# Search among crystals of space group R-3m that contain chlorine for a target band gap

Among 11 crystals of space group R-3m that contain chlorine, a band gap of 0.990 eV (tolerance 0.200 eV) is sought. Each candidate is calculated in turn with PBE using FLEUR. The crystal structures had been relaxed beforehand with PBEsol. The following table gives the known mean atomic mass of every candidate.

\begin{tabular}{lr}
\hline
candidate & mean atomic mass (u) \\
\hline
Li3AgCl4 & 34 \\
Ag2HCl & 63 \\
CsMnCl3 & 59 \\
K5BrCl4 & 42 \\
NaInCl4 & 47 \\
CsKCl2 & 61 \\
CuAgCl2 & 61 \\
CsMgCl3 & 53 \\
Li2HCl & 13 \\
AgAuCl2 & 94 \\
Ba2PCl & 85 \\
\hline
\end{tabular}

Among crystals of space group R-3m that contain chlorine, a higher mean atomic mass mostly goes with a smaller band gap, according to earlier results. The search uses this.

Starting with AgAuCl2 gives a band gap of 0.000 eV.

To bring the value up, Ba2PCl is taken next, with a lower mean atomic mass of 85 u. It gives 1.126 eV.

The target value 0.990 eV is met by this crystal, and the search stops.